The question is which of the 11 crystals of space group I-4m2 that contain selenium reaches a lattice parameter a of 4.0402 Å within 0.0200 Å. Each candidate gets its own calculation with PET-OMat-S+D3(BJ) in UPET 0.3.1.

The candidates and their known mean atomic mass are as follows:

| candidate | mean atomic mass (u) |
|---|---|
| Mg3TeSe2 | 59.74 |
| ZrHfSe4 | 97.60 |
| Mg5TeSe4 | 56.50 |
| LaAlSe3 | 80.56 |
| ZnHg2Se3 | 117.25 |
| Cd5TeSe4 | 100.55 |
| Zn4CdSe5 | 76.88 |
| Hg3Te2Se | 155.99 |
| Zn5TeSe4 | 77.04 |
| Hg5TeSe4 | 144.64 |
| MgZn2Te2Se | 81.54 |

Earlier results on crystals of space group I-4m2 that contain selenium give a trend. Where the mean atomic mass is higher, the lattice parameter a is mostly larger. The choice of candidate follows it. The first candidate is Zn5TeSe4. Its lattice parameter a comes out at 4.0705 Å. Since this exceeds the target, the search moves to a lower mean atomic mass. Zn4CdSe5 has 76.88 u and gives 4.0537 Å. This is the crystal sought. The search took two runs.